# Crystals of two elements screened by band gap

Which of 12 crystals of two elements had a band gap of 3.752 eV, to within 0.200 eV, was determined by calculating one candidate at a time with r2SCAN in Quantum ESPRESSO 7.5. Structural relaxation had been carried out earlier with a different method, PBE. The known values of mean atomic mass for the candidates were:

| candidate | structure | mean atomic mass (u) |
|---|---|---|
| TiAg | P4/nmm | 77.87 |
| MgS | rock salt | 28.18 |
| YN | P6_3/mmc | 51.46 |
| ZrO2 | Pca2_1 | 41.07 |
| MgO | Pm-3n | 20.15 |
| Si3P4 | P6_3/m | 29.74 |
| La2O3 | P-3m1 | 65.16 |
| Si3N4 | Fd-3m | 20.04 |
| NiAg | WC type | 83.28 |
| SiC | zinc blende | 20.05 |
| Co3Ir | Pmm2 | 92.25 |
| CdO | rock salt | 64.20 |

Among crystals of two elements, a higher mean atomic mass had mostly gone with a smaller band gap in earlier results, and the candidates were chosen accordingly. TiAg was calculated first and gave 0.000 eV. This was too low, so a crystal with a lower mean atomic mass came next: MgS, with 28.18 u. It gave 3.495 eV. Following a straight line through the two latest results, the target lay at a mean atomic mass of about 24.53 u. MgO, at 20.15 u, was the nearest of those left and gave 3.260 eV. MgO did not follow the expected trend. Its result lay further from the target, showing that more than the mean atomic mass mattered, and the search continued from there. Since the value was below the target, the search moved to a lower mean atomic mass with Si3N4, at 20.04 u, which gave 3.880 eV. This crystal was the one sought, and no further candidates were examined.